To find out at which strain along [0001] under uniaxial stress the mean nearest-neighbour distance of B2SbP (R3m) equals 2.0261 Å to within 0.0020 Å, a series of PBE+D3 calculations was run in VASP 6.6.1. Only the settings -3, -1.5, 0, +1.5 and +3 % were available for the runs.

The search begins at 0 %, where the result is 2.0302 Å. Physics gives a clear hint here: stretching a crystal usually moves its atoms apart. With the value too high, the next setting to try was -3 %, and it produced 2.0117 Å. The target lies between the results at -3 % and 0 %, so the next run was made at -1.5 %, between the two, and it gives 2.0207 Å. Neither -1.5 % nor 0 % meets the tolerance, although the target of 2.0261 Å lies between their results and the two settings are neighbours. The closest result is 2.0302 Å, from 0 %. Drawing a straight line between both results gives about -0.6 % for the target.